# Finding the pressure at which LaLuAl2O6 (P4/mmm) reaches a chosen volume per atom

The aim is a volume per atom of 10.012 Å³ for LaLuAl2O6 (P4/mmm), within 0.020 Å³, by changing the pressure. Each setting was calculated with HSE06, using VASP 6.6.1. Keep in mind that we can only run the calculations at 0, 3, 6 and 12 GPa, so the answer has to be one of those settings.

The first run, at 0 GPa, gives 10.280 Å³.

The current result is too high, and pressure lowers the volume per atom. Putting those two together, the next setting to try was 6 GPa. It gave 10.020 Å³. The run at 6 GPa gives 10.020 Å³, which is within the tolerance. That makes two runs altogether.